Adjusting pressure to reach a target minimum optical phonon frequency for InAg3 (Cu3Au type)

Goal: a minimum optical phonon frequency of 110 cm⁻¹ for InAg3 (Cu3Au type), within 1 cm⁻¹, by adjusting the pressure. All runs use PBEsol in VASP. Only the following settings can be used for a run: 0, 2.5, 5 and 7.5 GPa.

I start at 0 GPa, which gives 97 cm⁻¹. Run one was made at the extreme setting and fell short of the target. With the remaining settings all on one side, 5 GPa came next. Its result was 110 cm⁻¹. That is within the tolerance, so the search stops here.